**Crystals that contain bromine screened for a given bulk modulus**

Sought is a crystal among 14 crystals that contain bromine whose bulk modulus is 15.5 GPa (within 0.8 GPa). Candidates are calculated one after the other with PBE, using VASP.

For reference, mean nearest-neighbour distance is listed below for all candidates, taken from calculations made earlier.

```
candidate   structure  mean nearest-neighbour distance (Å)
Cu3I2Br          Imm2                                 2.55
Cs3Br2Cl        P-6m2                                 3.63
TlBr        rock salt                                 3.39
Mg4PBr5         P-62m                                 2.58
Sr4H4Br3Cl       I4mm                                 2.74
CsBaBr2Cl      P4/mmm                                 3.35
CaCdAsBr         Pmm2                                 2.72
CsRb3H2Br2     I4/mmm                                 3.38
SrBr2        fluorite                                 3.23
CsSnBr2Cl      P4/mmm                                 3.12
Li4BrCl3         R-3m                                 2.61
Na4BrCl3        Pm-3m                                 2.89
CsCdIBr2       P4/mmm                                 3.10
Tl2IBr         P4/mmm                                 3.58
```

Previous calculations on crystals that contain bromine mostly show a lower bulk modulus for those with a larger mean nearest-neighbour distance. The search was guided accordingly.

For Sr4H4Br3Cl, the first candidate, a bulk modulus of 31.2 GPa is calculated. Too high a value is found, so the search moves to a larger mean nearest-neighbour distance. For TlBr, with 3.39 Å, 16.2 GPa is obtained. This crystal is therefore the one that was sought, and the search ends after two runs.